**Finding the biaxial strain in the (001) plane that gives Li2PtF6 (P4_2/mnm) a chosen birefringence**

Task: find the biaxial strain in the (001) plane at which Li2PtF6 (P4_2/mnm) has a birefringence of 0.0639, give or take 0.0006. Each run uses PBEsol in VASP 6.6.1. Calculations can be run at 0, +1, +2 and +3 %, and at no other setting.

Run one, at 0 %, returns 0.0688. The first setting was the outermost one available. Its value was too high. So the remaining choices all lie on one side. We try +1 % next and obtain 0.0643. The result falls within the tolerance. No further runs are needed.